**Finding the biaxial strain in the (100) plane that gives Zn4Cd4Te7S (Cm) a target in-plane stress**

Using MACE 0.3.16 at the MACE-MPA-0+D3(BJ) level, we searched for the biaxial strain in the (100) plane giving Zn4Cd4Te7S (Cm) an in-plane stress of −0.804 GPa, within 0.100 GPa. Only -2, -1, +1 and +2 % can be used as settings for the runs.

Starting at −1 %, we obtain −0.534 GPa.

So far the result is too high, and more stretching needs more tensile stress. That points to −2 %, which gives −1.085 GPa.

The search ends without a match. The results for −2 % and −1 %, which are neighbours, bracket −0.804 GPa, yet both fall outside the tolerance. −1 % comes closest with −0.534 GPa. Linear interpolation puts the target at about −1.5 %.